Which of the crystals that contain aluminium has the wanted minimum optical phonon frequency

Goal: among 10 crystals that contain aluminium, one with a minimum optical phonon frequency of 87 cm⁻¹, within 2 cm⁻¹. The minimum optical phonon frequency is calculated per candidate with PET-OMAD-S in UPET. The mean atomic mass needs no new calculation. Its values for all candidates are:

```
candidate      structure  mean atomic mass (u)
SrAl2InSb           P3m1                 75.63
AlInBi2              R3m                139.94
KNaAl2Te4           I422                 78.31
KAlTeS              Pmm2                 56.44
Al4In3Sb4As3         R3m                 83.16
AlGaSbAs      I2_12_12_1                 73.35
GaAlAs2             P3m1                 61.64
AlW2N3              P3m1                 72.78
Ti2Al3C4        P6_3/mmc                 24.97
YAl2Ga3N6             Cm                 36.34
```

Earlier results for crystals that contain aluminium suggest a rule. Those with a higher mean atomic mass mostly show a lower minimum optical phonon frequency, and this steers the choice.

For AlGaSbAs, the first candidate, the calculation gives 67 cm⁻¹.

Since the value is below the target, the next choice is KAlTeS, whose mean atomic mass is lower at 56.44 u. The result is 62 cm⁻¹.

Against expectation, KAlTeS moved the result away from the target. The mean atomic mass alone does not decide, and the search continues. We need a higher value and therefore a lower mean atomic mass. The next candidate, Ti2Al3C4 (24.97 u), yields 88 cm⁻¹.

The search ends with this crystal, which meets the target after three runs.